# Tuning the electron affinity of Rb3Sb (P6_3/mmc) through the thickness of a film with (0001) faces

Using PBEsol in VASP 6.6.1, we search for the thickness of a film with (0001) faces at which the electron affinity of Rb3Sb (P6_3/mmc) equals 1.913 eV to within 0.009 eV. The calculations, however, can be carried out only at 5.6, 11.1, 16.7 and 22.3 Å, so any answer has to come from among these settings.

The first run, at 16.7 Å, gives 1.883 eV. Since the result is too low and one point does not reveal the direction, we try 5.6 Å next and obtain 1.745 eV. Since the last step took us away from the target, we try 22.3 Å, on the opposite side, where the calculation gives 1.917 eV. The result therefore lies close enough to the target of 1.913 eV, and we stop after three runs.